The task is to find which of 9 crystals of space group Imm2 that contain oxygen has a band gap of 1.2 eV, to within 0.1 eV. The band gap is calculated for one candidate at a time with PBEsol in Quantum ESPRESSO 7.5.

Values of formation energy from earlier calculations are available for all candidates and are given here.

| candidate | formation energy (eV/atom) |
|---|---|
| BaCaZr2O6 | -3.362 |
| Sr2Ca2Sb2O | -1.636 |
| Sr2Ca2Bi2O | -1.541 |
| Mg2Cu3O5 | -1.294 |
| ScGaCu2O4 | -1.870 |
| HfSi2SnO8 | -2.593 |
| SrCaCu3O5 | -1.524 |
| Sr2Ca2As2O | -1.686 |
| MgZn2CdGe2O8 | -1.718 |

The selection draws on earlier results for crystals of space group Imm2 that contain oxygen, in which a higher formation energy has mostly been accompanied by a smaller band gap. Mg2Cu3O5 was calculated first and gives 0.0 eV. This is below the target, so a crystal with a lower formation energy was chosen next: ScGaCu2O4, whose formation energy is -1.870 eV/atom. It gives 1.4 eV. The straight line through the two latest results meets the target at a formation energy of about -1.788 eV/atom. Among the remaining crystals MgZn2CdGe2O8, with -1.718 eV/atom, is closest, and its result is 1.3 eV. That matches the target of 1.2 eV, so this is the crystal being looked for.